### Screening crystals that contain zinc for a chosen band gap

Out of 13 crystals that contain zinc, which has a band gap of 2.941 eV, within 0.100 eV? I computed candidates one after another with r2SCAN in VASP. Geometries come from an earlier relaxation with PBEsol.

Candidates and their known mean atomic mass:

```
candidate           mean atomic mass (u)
Mg2ZnCdS4 (P3m1)                    44.3
Hf2ZnGeO6 (R3)                      59.1
MgZnHg3Te5 (Cm)                    132.9
Zn5Se2S3 (Cm)                       58.1
Sr2ZnTeO6 (C2/m)                    46.4
MgZn5Te6 (R3)                       93.1
MgTi2ZnO6 (Cm)                      28.1
BaZn2F6 (P-3m1)                     42.5
BaSrZnAs2 (P3m1)                    88.0
Zn2Be3Cd2Te7 (R3m)                  91.1
ZnAl2Se4 (I-4)                      62.2
La2TiZnO6 (Fm-3m)                   48.7
MgZn2CdSe4 (Cm)                     72.9
```

The choice uses a trend from earlier results for crystals that contain zinc: where the mean atomic mass is higher, the band gap is mostly smaller. Zn2Be3Cd2Te7 goes first and gives a band gap of 1.866 eV. As the value fell short of the target, ZnAl2Se4, whose mean atomic mass is lower at 62.2 u, was calculated next and gave 2.911 eV. This crystal fits, so the search stops.